Calculations with PBEsol, carried out in SIESTA, are used to find the pressure at which NaF (rock salt) has a minimum direct gap of 6.562 eV, to within 0.020 eV. At settings other than 0, 1.5, 3 and 4.5 GPa, no runs could be done.

A first run is made at 3 GPa. It gives 6.420 eV. Being too low, the result calls for a change of setting whose direction is not yet known. The run at 4.5 GPa gives 6.570 eV. This lies within the tolerance, and the search ends after two runs. By interpolation between the runs, the setting that gives exactly 6.562 eV is about 4.42 GPa.